Target: band gap of 1.178 eV, tolerance 0.080 eV, among 12 films that contain indium. Band gap is computed per candidate, using PBEsol in the unnamed plane-wave code.

Earlier calculations supply mean nearest-neighbour distance for all candidates, listed below.

| candidate | crystal structure | film | mean nearest-neighbour distance (Å) |
|---|---|---|---|
| InSnBi(100) | I4mm | 7.2 Å | 3.074 |
| ScAl2InN4(11-20) | P3m1 | 8.3 Å | 1.931 |
| GaInF6(11-20) | R-3 | 10.3 Å | 1.890 |
| In2PN(110) | Pmc2_1 | 10.0 Å | 2.209 |
| Th3In4Hg2(11-20) | – | 7 Å, In at the surface | 3.016 |
| Ga2InAs3(100) | Imm2 | 8.2 Å | 2.468 |
| InAuSn(11-20) | R-3m | 4.7 Å | 2.803 |
| LiInO2(100) | I4_1/amd | 8.7 Å | 2.131 |
| Al3In2P5(100) | Imm2 | 6.0 Å | 2.380 |
| Al3GaIn2N6(10-10) | – | 9 Å, In at the surface | 1.931 |
| AlInP2(11-20) | P3m1 | 18.0 Å | 2.399 |
| In2CuAu3(110) | – | 8 Å, In at the surface | 2.764 |

Among films that contain indium, earlier results link a larger mean nearest-neighbour distance to a smaller band gap in most cases. The search uses this to pick the next candidate.

Starting point GaInF6(11-20), result 3.272 eV. The result is above target, so InAuSn(11-20), with a larger mean nearest-neighbour distance of 2.803 Å, is next. It gives 0.000 eV. Linear estimate: mean nearest-neighbour distance near 2.474 Å. Ga2InAs3(100), at 2.468 Å, is nearest among those left and gives 0.987 eV. The last two points, joined by a straight line, reach the target at mean nearest-neighbour distance ≈ 2.403 Å. Next AlInP2(11-20) (2.399 Å): 1.245 eV. That matches the target of 1.178 eV, so this crystal is the answer. Search closed after four runs.